Which of the films that contain cobalt has the wanted surface energy

I am looking for a crystal among 9 films that contain cobalt whose surface energy is 1.75 J/m², within 0.05 J/m². Each candidate is calculated in turn with LDA in GPAW 26.7.0.

Earlier calculations already give the mean nearest-neighbour distance for every candidate. These values are collected in the following table.

| candidate | crystal structure | film | mean nearest-neighbour distance (Å) |
|---|---|---|---|
| Co2NiGe2(11-20) | P3m1 | 7.7 Å | 2.31 |
| Al2CoRu(001) | P2_1 | 9.3 Å | 2.40 |
| Al3Co(111) | Cu3Au type | 4.3 Å | 2.54 |
| Co2SiGe(001) | P2_1 | 13.4 Å | 2.27 |
| InCoCuAu(110) | F-43m | 4.3 Å | 2.55 |
| Al5Co2(100) | C2/m | 11.1 Å | 2.41 |
| CoSi2(111) | fluorite | 15.3 Å | 2.28 |
| ScCoSi(010) | Pnma | 7.9 Å | 2.35 |
| Co2C(001) | Pnnm | 7.1 Å | 1.83 |

The choice is guided by earlier results for films that contain cobalt. In these, crystals with a larger mean nearest-neighbour distance mostly have a lower surface energy.

1. The first candidate is Al3Co(111), and its surface energy comes out as 1.16 J/m².
2. The value falls short, so I move to ScCoSi(010), where the mean nearest-neighbour distance is smaller (2.35 Å). It gives 2.42 J/m².
3. A straight line through the last two results puts the target at a mean nearest-neighbour distance of about 2.45 Å. Of those left, Al5Co2(100) comes nearest (2.41 Å). It gives 1.73 J/m².

With this, the crystal that meets the target of 1.75 J/m² is found, and the search ends.